There are 14 sheets that contain bismuth to choose from, and the goal is an energy above the bulk of 0.58 J/m² within 0.01 J/m². Candidates are calculated in turn with PET-OMAD-S+D3(BJ) in UPET 0.3.1.

Earlier calculations give the layer spacing for every candidate, listed below.

```
candidate,form,layer spacing (Å)
BiSb3Te3Se3,2 layers,9.51
CaBiS2F,2 layers,13.46
BiSb3Te2Se4,2 layers,9.36
Bi2Sb4Te9,2 layers,9.81
BiSbTe3,2 layers,9.86
Bi3SbTe3Se3,2 layers,9.73
Bi4SeS5,2 layers,9.02
BiSb5Te9,2 layers,9.79
Bi2Sb2Te3S3,2 layers,9.37
BiSbTe2S,3 layers,9.53
BiAsTe2Se,2 layers,9.50
Bi3SbTe6,2 layers,9.88
Bi2TeSeS,3 layers,9.30
Bi2TeSe2,3 layers,9.40
```

Earlier results for sheets that contain bismuth show that those with a larger layer spacing mostly have a higher energy above the bulk. That guides the choice of the next candidate.

The first candidate is Bi2Sb4Te9, with an energy above the bulk of 0.78 J/m².

The result is above the target, so I moved to a crystal with a smaller layer spacing, namely Bi4SeS5 at 9.02 Å. It gives 0.58 J/m².

With this result inside the tolerance, the search is complete after two runs.